### Screening crystals that contain nitrogen by band gap

This search goes through 13 crystals that contain nitrogen to find one whose band gap is 1.908 eV, within 0.100 eV. Candidates are run one at a time with LDA in FLEUR MaX-R8.1.

Each candidate's mean atomic mass is known in advance. The values are:

```
candidate          mean atomic mass (u)
Sc2AlInN4 (Pmm2)                     36
Al3InN4 (Pm-3m)                      31
Hf4C3N (Pm-3m)                       96
Y2ScInN4 (R-3m)                      49
Y6ScGaN8 (C2/m)                      48
Sc3Ga2N5 (R-3m)                      34
Y6GaInN8 (C2/m)                      52
AlGa3PN3 (P3m1)                      39
HfWN2 (P-6m2)                        98
AlGa2N3 (P3m1)                       35
ScMn2CrN (P4/mmm)                    44
ZrHfTaN3 (P3m1)                      82
GaAlN2 (P-4m2)                       31
```

The search is guided by a trend seen in earlier results for crystals that contain nitrogen. Those with a higher mean atomic mass mostly have a smaller band gap.

Our first calculation, for ScMn2CrN, gives a band gap of 0.000 eV. Since the value is too low, we pick Al3InN4, whose mean atomic mass is lower at 31 u. The calculation gives 1.948 eV. This is the crystal the search was looking for.